### Screening crystals that contain magnesium for a given band gap

I went looking among 14 crystals that contain magnesium for one with a band gap of 3.545 eV (tolerance 0.100 eV), running CP2K 2026.2 with LDA on one candidate after another. The structures themselves come from an earlier relaxation with r2SCAN. These are the candidates, each with its known mean atomic mass:

```
candidate            mean atomic mass (u)
Mg3Sc2Al3InO12 (Cm)                 26.22
Mg2ZnNiO4 (Pm)                      29.58
MgVAsO6 (Cm)                        27.35
MgHgTe2 (Imma)                     120.02
MgZn4S4O (Imm2)                     43.01
K2MgNiF6 (P4/mmm)                   27.52
Mg3Cu3As4 (P-43m)                   56.32
MgSnAs2 (I-42d)                     73.21
MgZn2Se3 (P3m1)                     65.33
MgSc4ZnO8 (F-43m)                   28.39
MgTi2O4 (spinel)                    26.29
MgHg7Se2S6 (P3m1)                  111.17
MgMn6Ge6 (P6/mmm)                   60.75
Mg2ZnO3 (P-3m1)                     27.00
```

For crystals that contain magnesium, previous results suggest that a higher mean atomic mass tends to mean a smaller band gap, and I picked candidates accordingly.

The first crystal I calculated was MgMn6Ge6, which gave 0.000 eV. Too low. Next I took Mg3Sc2Al3InO12, whose mean atomic mass is lower (26.22 u), and got 3.564 eV. Mg3Sc2Al3InO12 meets the target with 3.564 eV. It took two runs.